You vary the biaxial strain in the (0001) plane for ZnSiO3 (R32) until its minimum direct gap comes to 5.58 eV within 0.02 eV. The calculations run in GPAW with HSE06@PBE. All calculations use geometries relaxed beforehand with PBEsol. Only the settings -1, 0, +1 and +2 % are available for runs.

At 0 %, the first calculation yields 5.71 eV. This lies too high. To learn which way the value moves, a second run at −1 % follows, giving 5.84 eV.

The last two runs, joined by a straight line, suggest about +1.0 %. The closest available choice is +1 %, and it yields 5.58 eV. With this result the search is complete.